Calculations with PBEsol in the unnamed code were made, one candidate at a time, to find which of 11 crystals that contain gallium had an estimated Vickers hardness of 17.3 GPa within 0.5 GPa.

Each candidate's formation energy, known from previous calculations, is shown in the table below.

```
candidate	structure	formation energy (eV/atom)
AlGa5N6	R3	-0.7326
Ga4AsP3	Amm2	-0.3783
AlGa3In2Sb6	P3m1	-0.0851
AlGa2In2P5	Cm	-0.3479
GaIn3As4	P3m1	-0.1918
GaIn3P4	Cm	-0.2418
Ga4SbAs2P	R3m	-0.2467
AlGa2In3As6	P3m1	-0.2502
AlGa3PN3	Cm	-0.5108
Al5GaN6	P3m1	-1.3215
Al4GaN5	R3m	-1.2734
```

The choice was guided by earlier results for crystals that contain gallium, in which a higher formation energy mostly went with a lower estimated Vickers hardness.

1. AlGa2In3As6 came first and gave an estimated Vickers hardness of 4.6 GPa.
2. The result was too low. Next came Al5GaN6, with a lower formation energy of −1.3215 eV/atom, which gave 17.6 GPa.

Its result matched 17.3 GPa within the tolerance, which made it the crystal looked for.